**Search among crystals that contain indium for a target volume per atom**

Which of 10 crystals that contain indium has a volume per atom of 27.3 Å³, within 0.4 Å³? Volume per atom is calculated for one candidate at a time with revPBE+D3(BJ) in the unnamed plane-wave code. Each candidate is listed with its known mean atomic mass.

\begin{tabular}{lr}
\hline
candidate & mean atomic mass (u) \\
\hline
AlGa2InSbAs3 (Pm) & 78.47 \\
AlGa2InAs4 (Pm) & 72.62 \\
GaInAsN (Cm) & 68.37 \\
GaInAsP (Cm) & 72.61 \\
In2SeS (P-3m1) & 85.17 \\
GaInSbAs (Cm) & 95.31 \\
AlGa2InSb3As (Pm) & 90.18 \\
AlInO3 (R-3c) & 37.96 \\
AlGa2InSb4 (Pm) & 96.04 \\
AlGa2InSb2As2 (Pm) & 84.33 \\
\hline
\end{tabular}

Earlier results for crystals that contain indium show that those with a higher mean atomic mass mostly have a larger volume per atom. This guides the choice of candidates.

Candidate 1: AlGa2InSbAs3, result 25.2 Å³. Too low. Next candidate with a higher mean atomic mass: In2SeS (85.17 u), result 27.3 Å³. The crystal sought has been found, after two runs.